Which of 11 crystals with the rock-salt structure has a density of 2.7 g/cm³ within 0.2 g/cm³? Density is calculated one candidate at a time with SevenNet-0 in SevenNet 0.13.0.

Already known mean atomic mass per candidate:

| candidate | mean atomic mass (u) |
|---|---|
| ScS | 38.51 |
| NaF | 20.99 |
| NiS | 45.38 |
| ScSe | 61.96 |
| RbCl | 60.46 |
| BaSe | 108.15 |
| NdO | 80.12 |
| SnSe | 98.84 |
| GdN | 85.63 |
| LiH | 3.97 |
| YSb | 105.33 |

Previous results for crystals with the rock-salt structure mostly pair a higher mean atomic mass with a higher density, and candidates are chosen accordingly.

Starting with GdN: density 9.1 g/cm³. Above the target, so a lower mean atomic mass is tried next. LiH, at 3.97 u, gives 0.8 g/cm³. A straight line through the last two results puts the target at a mean atomic mass of about 22.66 u. Nearest among those left is NaF (20.99 u), giving 2.7 g/cm³. This crystal is the one looked for, and the search ends here.